### Step by step: reaching a chosen minimum direct gap in WMo2S6 (single layer) by changing the biaxial strain in its plane

At which biaxial strain in its plane does the minimum direct gap of WMo2S6 (single layer) reach 2.231 eV, within 0.020 eV? We answer this with calculations using HSE06@PBE in GPAW 26.7.0. The geometry of each crystal comes from an earlier relaxation with PBEsol, a separate method. Runs are available at 0, +0.8, +1.6 and +2.4 % and at no other settings.

We start at 0 % and get 2.430 eV. The value from the first run, made at the end of the range, is too high. The remaining settings all lie on one side, so +1.6 % comes next. It yields 2.228 eV. This result is close enough to the target, so the search stops after two runs.